Searching single layers for the desired in-plane Young's modulus

Among 13 single layers, the one with an in-plane Young's modulus of 62.8 N/m, within 5.0 N/m, was sought by calculating one candidate after another with optB88-vdW in CP2K. Known from earlier work, the mean nearest-neighbour distance of each candidate appears in the table below.

| candidate | mean nearest-neighbour distance (Å) |
|---|---|
| PbBr2 | 3.094 |
| TaSeS | 2.528 |
| MoSeS | 2.484 |
| IrO2 | 2.025 |
| PbI2 | 3.290 |
| GaTe | 2.587 |
| WSeS | 2.474 |
| TaNbS4 | 2.480 |
| PtO2 | 2.057 |
| Sb2Se3 | 2.880 |
| ZnAlGaP2I2 | 2.418 |
| ZrS2 | 2.577 |
| GeSnS4 | 2.495 |

Since earlier results for single layers mostly pair a larger mean nearest-neighbour distance with a lower in-plane Young's modulus, candidates were chosen with this in mind.

Starting with TaSeS, the calculation yields 99.8 N/m. To bring the value down, the search moves to a larger mean nearest-neighbour distance and takes Sb2Se3 (2.880 Å), which gives 65.2 N/m. The value is close enough to 62.8 N/m to identify this crystal as the one sought, after two runs.